# Screening crystals that contain titanium by elastic constant C33

We now seek, among 10 crystals that contain titanium, a crystal with an elastic constant C33 of 212.9 GPa, allowing 10.0 GPa. The elastic constant C33 is obtained with PET-OMat-S in UPET for one candidate after another.

For each candidate, the volume per atom is already known from previous calculations, and the table below gathers them.

| candidate | volume per atom (Å³) |
|---|---|
| TiMoHN (R3m) | 9.34 |
| Ti2CoPt (P4/mmm) | 14.60 |
| Ti2Fe4SnC (P4/mmm) | 11.89 |
| TiMoN (P3m1) | 12.30 |
| Ti3CrN4 (P-6m2) | 9.37 |
| HfTi2C2N (P-3m1) | 10.79 |
| TiAl5Rh (P4/mmm) | 16.28 |
| HfTi3AlN3 (P-6m2) | 12.08 |
| RbTiPBr2 (P-6m2) | 30.39 |
| TiGaNiRu (P4mm) | 13.68 |

Within crystals that contain titanium, earlier results show a larger volume per atom mostly paired with a lower elastic constant C33, and this is what guides the choice here.

The search starts with HfTi3AlN3. Its elastic constant C33 is 348.1 GPa. The result lies above the target. We therefore turn to a crystal with a larger volume per atom, namely TiAl5Rh (16.28 Å³), and obtain 206.9 GPa. The result meets the target of 212.9 GPa within the tolerance, and this crystal is the one sought.